The question is which biaxial strain in the (0001) plane gives Si7Sn3 (R3m) a band gap of 0.387 eV, within 0.010 eV. It is answered by calculations with HSEsol, carried out in VASP. Before these calculations, the crystal structures were relaxed with r2SCAN. Calculations are available only at the following settings: -2.4, -1.6, -0.8 and 0 %.

The search begins at -1.6 %, which gives 0.483 eV. That exceeds the target, but one point alone does not indicate which way to go. A second run at -2.4 % gives 0.382 eV. This is within the tolerance, and the search ends after two runs. By interpolation, the value would be exactly 0.387 eV at about -2.360 %.